Search of crystals of space group P2/m that contain nitrogen by effective hole mass

Among 10 crystals of space group P2/m that contain nitrogen, which one has an effective hole mass of 0.40 mₑ, within 0.01 mₑ? Calculations with PBEsol in VASP check one candidate at a time.

The band gap of every candidate is known from earlier calculations. Here they are.

| candidate | band gap (eV) |
|---|---|
| Li4LaNbN4 | 0.9 |
| ScAlN2 | 0.6 |
| ScAl2GaN4 | 1.6 |
| ScAl2In3N6 | 1.0 |
| Sc3AlInN5 | 0.9 |
| ScGaInBN4 | 1.3 |
| YSc2InN4 | 0.7 |
| Li4YNbN4 | 1.0 |
| Li4ScNbN4 | 0.9 |
| YSc4InN6 | 0.4 |

We choose by band gap. For crystals of space group P2/m that contain nitrogen, a larger band gap has mostly gone with a larger effective hole mass.

1. First candidate: ScAlN2. Result: 0.43 mₑ.
2. The value is too high. A smaller band gap should help, so we try YSc4InN6 (0.4 eV). It gives 0.40 mₑ.

This crystal matches the target. The search ends.